This search varies the biaxial strain in the (10-10) plane for GaCuO2 (R-3m). The target is a band gap of 0.929 eV, give or take 0.008 eV. The calculations use PBEsol in the unnamed plane-wave code. Runs are possible only at -0.5, 0, +0.5 and +1 %.

First run: at +1 %, the value is 0.814 eV. The first run sat at the edge of the available settings. Its value came out too low. All remaining candidates lie on one side, and +0.5 % is next. It yields 0.873 eV.

Drawing a straight line through the last two results gives about +0.03 %. The nearest setting we can use is 0 %. There the value is 0.933 eV. This is close enough to the target of 0.929 eV. The search is complete.